**Volume per atom of In4As3P (R3m) as a function of strain along [11-20] under uniaxial stress**

At which strain along [11-20] under uniaxial stress does the volume per atom of In4As3P (R3m) reach 27.78 Å³, within 0.03 Å³? We answer this with calculations using PBEsol in VASP. Only the following settings can be used in a run: -2.4, -1.2, 0, +1.2 and +2.4 %.

We start at 0 %. The result is 27.52 Å³. The next run uses +2.4 % and gives 27.79 Å³. This choice follows from two facts: the value so far is too low, and stretching a crystal usually gives it more volume. The result meets the target of 27.78 Å³ within the tolerance. The search stops here.